Task: among 12 crystals that contain aluminium, find one with a longitudinal speed of sound of 5.217 km/s ± 0.100 km/s. Each candidate is calculated separately with SevenNet-l3i5 in SevenNet.

Previous calculations provide the volume per atom for each candidate, shown in the table.

```
candidate              volume per atom (Å³)
Ti3AlO6 (R3)                           10.1
Nb3Al3N8 (P-6)                         14.4
Al6NiRh2Ru3 (Immm)                     13.3
AlBBiAs (P3m1)                         22.7
AlGaAu (half-Heusler)                  19.2
Al2In2As3P (Amm2)                      25.7
Ta2Al3C4 (P6_3/mmc)                    11.3
Ta2Al3Ni (P6_3/mmc)                    14.8
AlWMo3S8 (R3m)                         18.2
AlCo4Ge (P-6m2)                        11.6
AlBAs2 (R3m)                           18.9
Sc2AlInN4 (P2/m)                       11.3
```

Guide for the choice: in earlier results for crystals that contain aluminium, the longitudinal speed of sound was mostly lower where the volume per atom was larger. The calculation for AlBBiAs, the first candidate, yields 3.852 km/s. Below the target. Next is AlWMo3S8, whose volume per atom is smaller at 18.2 Å³, with a result of 4.560 km/s. From the last two results, a linear estimate puts the target near a volume per atom of 14.0 Å³. The next candidate is therefore Nb3Al3N8, with 14.4 Å³. It gives 6.770 km/s. The value exceeds the target, so the next candidate has a larger volume per atom. Ta2Al3Ni, at 14.8 Å³, gives 5.238 km/s. It meets the target 5.217 km/s, and the search ends with this crystal.